We sought the biaxial strain in its plane at which the mean nearest-neighbour distance of GaS (single layer) reaches 2.3888 Å within 0.0020 Å, using PET-OMat-S calculations in UPET 0.3.1. Calculations are available only at the following settings: -1.2, 0, +1.2 and +2.4 %.

The search started at 0 % with a result of 2.3630 Å. Because stretching a crystal usually moves its atoms apart, a value that is too low indicates on which side the target lies. The next run was therefore made at +1.2 % and yielded 2.3764 Å. From a linear estimate based on the last two runs, the target should be reached near +2.3 %. The run at +2.4 %, the nearest available setting, gives 2.3900 Å. This lies within the tolerance of the target value, and the search therefore stops here.

The calculations described above are listed in the following table in the order in which they were performed.

```
strain (%)  mean nearest-neighbour distance (Å)
0                                        2.3630
1.2                                      2.3764
2.4                                      2.3900
```